# Selecting by density from a set of crystals of two elements

The task is to find, among 9 crystals of two elements, one whose density is 8.82 g/cm³ to within 0.30 g/cm³. Each candidate is calculated in turn with WC in GPAW.

To guide the search, we use the mean atomic mass of each candidate, which is already available:

```
candidate             mean atomic mass (u)
BaO (rock salt)                      76.66
Au3Pd (P-6m2)                       174.33
In2Au (antifluorite)                142.20
AgCl (rock salt)                     71.66
Al5Mo (P6_322)                       38.48
PdTe (NiAs type)                    117.01
Ni3Pt (Cu3Au type)                   92.79
MnNi3 (Cu3Au type)                   57.75
HfS2 (Fd-3m)                         80.87
```

Earlier calculations on crystals of two elements show that the density mostly increases with the mean atomic mass. This rule, which we apply only to crystals of two elements, guides the choice. A calculation for Ni3Pt comes first and yields 13.09 g/cm³. Too high. We therefore choose MnNi3, whose mean atomic mass is lower (57.75 u), and find 8.84 g/cm³. The result fits the target of 8.82 g/cm³, so this is the crystal we wanted. In all, the search took two runs.